The question addressed here is which pressure brings the lattice parameter a of MoN (NiAs type) to 2.8239 Å, to within 0.0020 Å, and it is answered by a series of PET-OMat-S calculations with UPET. Within the present set of calculations, the setting can take only the values 0, 2.5, 5, 7.5 and 10 GPa, and values in between are not accessible.

The search opens with a run at 2.5 GPa, which gives 2.8400 Å.

As the current result is too high and pressure usually shortens the lattice parameters, the search continues on the side this indicates, with 7.5 GPa. That run gives 2.8240 Å.

Since this falls inside the tolerance, the search ends, after two runs in total.